At what biaxial strain in the (001) plane is the band gap of VIn2PO8 (Amm2) equal to 2.665 eV, within 0.010 eV? We settle this with PBEsol calculations in VASP. Keep in mind that the runs are limited to 0, +1.2, +2.4 and +3.6 %.

The first run, at 0 %, gives 2.791 eV. We started at the edge of the range and landed too high. From here the search can only go one way, so we try +1.2 %. This gives 2.728 eV.

The last two runs, joined by a straight line, point to roughly +2.4 %. We take +2.4 %, the nearest option, which gives 2.662 eV. This lands close enough to 2.665 eV, and we stop.